### Finding a crystal with a chosen volume per atom among crystals that contain gallium

The task is to find, among 13 crystals that contain gallium, one with a volume per atom of 10.109 Å³ (within 0.600 Å³). Candidates are calculated one by one using SevenNet-0 in SevenNet.

The mean atomic mass of each candidate is known in advance and listed here.

| candidate | mean atomic mass (u) |
|---|---|
| GaMo2C (P6_3/mmc) | 68 |
| Al2GaInN4 (Cm) | 37 |
| GaFe3 (Cu3Au type) | 59 |
| AlGa3InSb5 (Imm2) | 96 |
| Ga2CdO4 (spinel) | 45 |
| TiGa3N4 (Pm-3m) | 39 |
| AlGaCu2S4 (P-3m1) | 44 |
| Li2Ga2Se3S (C2) | 53 |
| Ga3InP4 (R3m) | 56 |
| Ti3Al2Ga (C2/m) | 45 |
| Zn2Al3GaO8 (R-3m) | 29 |
| LaMgGa (P-62m) | 78 |
| AlGa2SbAs2 (P3m1) | 73 |

For crystals that contain gallium, the mean atomic mass and the volume per atom have mostly risen together in earlier results. So we pick candidates with that in mind.

The search opens with Ti3Al2Ga, whose volume per atom is 16.006 Å³.

That is above the target. A crystal with a lower mean atomic mass should help, so Zn2Al3GaO8 (29 u) is next, giving 10.017 Å³.

That fits the target of 10.109 Å³. The crystal is found after two runs.